### Searching crystals with the rock-salt structure for a chosen volume per atom

Using PBEsol+D3(BJ) in VASP 6.6.1, we calculate the volume per atom of 11 crystals with the rock-salt structure one at a time until one reaches 11.39 Å³, within 0.90 Å³. The following table gives the mean atomic mass, already available for all candidates.

\begin{tabular}{lr}
\hline
candidate & mean atomic mass (u) \\
\hline
NbC & 52.5 \\
SnTe & 123.2 \\
PbTe & 167.4 \\
YS & 60.5 \\
NiO & 37.3 \\
AlN & 20.5 \\
LiH & 4.0 \\
MnS & 43.5 \\
TlS & 118.2 \\
HfB & 94.7 \\
HfC & 95.3 \\
\hline
\end{tabular}

For crystals with the rock-salt structure, earlier results indicate that the volume per atom is mostly larger where the mean atomic mass is higher. This relation helps in choosing which candidate to try.

1. The search starts with HfB, whose volume per atom is found to be 13.42 Å³.
2. This is too high, so a crystal with a lower mean atomic mass is chosen next: YS, with a mean atomic mass of 60.5 u. It gives 19.69 Å³.
3. The value for YS went away from the target rather than toward it. Clearly the mean atomic mass is not the whole story, and the search continues. Being above the target, this result leads us to AlN, which has a lower mean atomic mass of 20.5 u. The calculation returns 8.09 Å³.
4. A straight line through the last two results puts the target at a mean atomic mass of about 31.9 u. Among the remaining candidates, NiO comes nearest, at 37.3 u, and it gives 8.63 Å³.
5. As the value is too low, the next candidate should have a higher mean atomic mass. For NbC, with 52.5 u, the calculation gives 10.76 Å³.

This crystal is therefore the one being looked for, and the search stops.